# Finding the pressure that gives NaCNO (R3m) a chosen mean nearest-neighbour distance

We seek the pressure at which NaCNO (R3m) has a mean nearest-neighbour distance of 1.4878 Å, to within 0.0020 Å, and determine it with r2SCAN calculations in GPAW. Only a discrete set of settings can be examined here, namely 0, 2.5, 5, 7.5 and 10 GPa.

The first run, at 0 GPa, gives 1.5032 Å. The value so far is too high. Since pressure usually brings the atoms closer together, the next setting lies on the side that corrects this, and it is 5 GPa. It gives 1.4772 Å.

The last two runs, joined by a straight line, point to roughly 3.0 GPa. At 2.5 GPa, the nearest available setting, the result is 1.4885 Å. This is close enough to the target, and no further run is needed.